Search among crystals of space group I4/m that contain oxygen for a given band gap

Target: a band gap of 4.67 eV, within 0.10 eV. Candidates: 13 crystals of space group I4/m that contain oxygen. Method: HSE06@PBE in GPAW 26.7.0, one candidate at a time. Before these calculations, all structures had been relaxed with r2SCAN. For all candidates, the mean atomic mass is known in advance:

<table>
<tr><th>candidate</th><th>mean atomic mass (u)</th></tr>
<tr><td>Ba2CaWO6</td><td>59.5</td></tr>
<tr><td>NbPb2BiO6</td><td>81.2</td></tr>
<tr><td>TaInPb2O6</td><td>80.6</td></tr>
<tr><td>Sr2NbBiO6</td><td>57.3</td></tr>
<tr><td>Ca2NbBiO6</td><td>47.8</td></tr>
<tr><td>Sr2TaInO6</td><td>56.7</td></tr>
<tr><td>Ba2WPbO6</td><td>76.2</td></tr>
<tr><td>Ba2NbBiO6</td><td>67.3</td></tr>
<tr><td>Sr2HfSnO6</td><td>56.8</td></tr>
<tr><td>Sr2MgWO6</td><td>47.9</td></tr>
<tr><td>Sr2CaWO6</td><td>49.5</td></tr>
<tr><td>Sr2ZrSnO6</td><td>48.1</td></tr>
<tr><td>Ca2TaInO6</td><td>47.2</td></tr>
</table>

The search relies on a rule for crystals of space group I4/m that contain oxygen. From earlier results, those with a higher mean atomic mass mostly show a smaller band gap.

Candidate 1 is Sr2MgWO6, with a result of 4.82 eV. This is too high. So a crystal with a higher mean atomic mass is next: Sr2CaWO6, with 49.5 u. It gives 4.90 eV. The result for Sr2CaWO6 moved away from the target, against the rule of thumb. So mean atomic mass is not all that counts. The search goes on. We are above the target. The next crystal, Sr2TaInO6, has a higher mean atomic mass (56.7 u) and gives 6.06 eV. The result for Sr2TaInO6 does not follow the rule of thumb. So mean atomic mass does not explain everything. The search continues. Since the value is too high, Ba2NbBiO6 is chosen next for its higher mean atomic mass of 67.3 u. It yields 3.56 eV. A straight line through the last two results points to a mean atomic mass of about 62.6 u. So Ba2CaWO6, with 59.5 u, is next. This gives 4.71 eV. This crystal meets the target of 4.67 eV. The search ends here.